### The share of B replaced by Al required for a target lattice parameter c in B2AsP (P-4m2)

A series of LDA calculations with CP2K was used to identify the share of B replaced by Al at which the lattice parameter c of B2AsP (P-4m2) comes to 5.507 Å, within 0.050 Å. Calculations are available only at the following settings: 0, 25, 75 and 100 %.

At 75 %, the calculation gives 5.273 Å. As the result lies below the target and a single run does not indicate which way to proceed, we tried 100 %, which gives 5.531 Å. This agrees with the target of 5.507 Å within the tolerance, and the search ends after two runs. Interpolation between the calculated points places the exact value of 5.507 Å near 97.7 %.